## Finding the biaxial strain in the (0001) plane at which Al3In4As4P3 (R3m) has the volume per atom we want

Here is the question. At which biaxial strain in the (0001) plane does the volume per atom of Al3In4As4P3 (R3m) reach 25.046 Å³, within 0.040 Å³? We answer it with PBEsol calculations in VASP 6.6.1. Nothing between the listed points is computed. The available settings are -1, -0.5, 0, +0.5 and +1 %.

We start at 0 %. The result is 24.681 Å³.

Right now we are too low. From physics, stretching a crystal usually gives it more volume. So the next run should use +1 %. That run gives 25.034 Å³.

This is close enough to 25.046 Å³. We are done, after two runs.